# Setting the strain normal to the plane of ZrHf2Ti2N5 (Imm2) by variation of biaxial strain in the (100) plane

Calculations with r2SCAN, performed in VASP 6.6.1, were used to establish at which biaxial strain in the (100) plane the strain normal to the plane of ZrHf2Ti2N5 (Imm2) came to 0.74 % within a tolerance of 0.10 %. The calculations were restricted to -1.6, -0.8, +0.8 and +1.6 %, and no other settings were available.

The first run, at -1.6 %, gave 1.03 %. The current value was too high, and because a crystal that is stretched in a plane usually gets thinner across it, the search turned to the side this implied. At -0.8 % the result was 0.50 %. The search ended without a setting inside the tolerance. Results at the adjacent settings -1.6 % and -0.8 % bracketed the target of 0.74 %, with -0.8 % the closer at 0.50 %. Interpolating linearly, the target would have been reached at roughly -1.16 %.